## Identification of a crystal with a specified band gap among crystals of space group P1

A crystal with a band gap of 0.792 eV, within a tolerance of 0.100 eV, is sought among 12 crystals of space group P1. Calculations are performed one crystal at a time, with PBEsol in the unnamed plane-wave code.

Earlier calculations provide the mean nearest-neighbour distance for every candidate, as shown below.

| candidate | mean nearest-neighbour distance (Å) |
|---|---|
| Ge3SnSe2S6 | 2.268 |
| Cd2SiGeAs3P | 2.381 |
| In4Cu4Te3SeS4 | 2.389 |
| Sr4Ca2Li3Pt3 | 2.797 |
| Si8GeSn3 | 2.407 |
| Al2Ga4As3P3 | 2.383 |
| Ge3Se5O | 2.191 |
| Al3GaIn2N6 | 1.941 |
| Al2GaIn3As4P2 | 2.449 |
| Zn3Hg3Se2S4 | 2.395 |
| Sc7Ga5Ge6O30 | 1.851 |
| TiGe3N4O2 | 1.797 |

Earlier results for crystals of space group P1 show that those with a larger mean nearest-neighbour distance mostly have a smaller band gap. This is used to guide the choice of candidates. A first calculation for Sc7Ga5Ge6O30 gave a band gap of 3.268 eV. Since the value was above the target, Si8GeSn3 was tried next, with a larger mean nearest-neighbour distance of 2.407 Å. The result was 0.247 eV. Joining the last two results by a straight line, the target corresponds to a mean nearest-neighbour distance of approximately 2.307 Å. The calculation for Ge3SnSe2S6, the nearest remaining candidate at 2.268 Å, gave 1.805 eV. A linear estimate from the last two points places the target near a mean nearest-neighbour distance of 2.358 Å. The closest remaining candidate is Cd2SiGeAs3P, at 2.381 Å, which yielded 0.437 eV. After four runs, the search was concluded. According to the guiding rule and the values computed so far, a suitable crystal would be expected to have a mean nearest-neighbour distance in the range from 2.268 Å to 2.381 Å. None of the remaining candidates lies in this range. Of the crystals examined, Cd2SiGeAs3P came closest, with 0.437 eV.